Target: a lattice parameter a of 5.75 Å ± 0.01 Å for BaNiO2 (Cmcm), by adjusting the share of Ba replaced by Sr. Calculations: SevenNet-l3i5, SevenNet. Runs are restricted to 0, 25, 50, 75 and 100 %, and no other settings can be requested.

At 75 %, the calculation gives 5.68 Å. The result lies below the target. To find the direction, a second run at 100 % follows, giving 5.62 Å. From a linear estimate the target lies at about 46 %. Running at the nearest setting, 50 %, yields 5.72 Å. The last two runs, joined by a straight line, point to about 35 %. The closest setting we can use is 25 %, giving 5.77 Å. Neither 25 % nor 50 % gives a result within the tolerance, although the target 5.75 Å lies between them and no setting lies in between. Of the two, 25 % is closer, with 5.77 Å. A linear estimate places the target at about 35 %.

The table below lists all runs described above, in the order in which they were made.

\begin{tabular}{lr}
\hline
share replaced (\%) & a (Å) \\
\hline
75 & 5.68 \\
100 & 5.62 \\
50 & 5.72 \\
25 & 5.77 \\
\hline
\end{tabular}